**Target change in volume per atom of ScRu (CsCl type) and the corresponding pressure**

For ScRu (CsCl type), the pressure that brings the change in volume per atom to −3.4 % within 0.2 % was sought through calculations with PBEsol in GPAW. Results can be obtained at 2, 4, 6 and 8 GPa, and at no other settings.

The search was begun at 2 GPa, where −1.2 % was obtained. With the first run placed at the end of the range and its value found to be too high, the settings on one side were excluded. The calculation at 4 GPa followed and gave −2.4 %. By a linear estimate, the target is reached at about 5.7 GPa. The run at the nearest setting, 6 GPa, yielded −3.5 %. As this falls within the tolerance, no further settings were examined.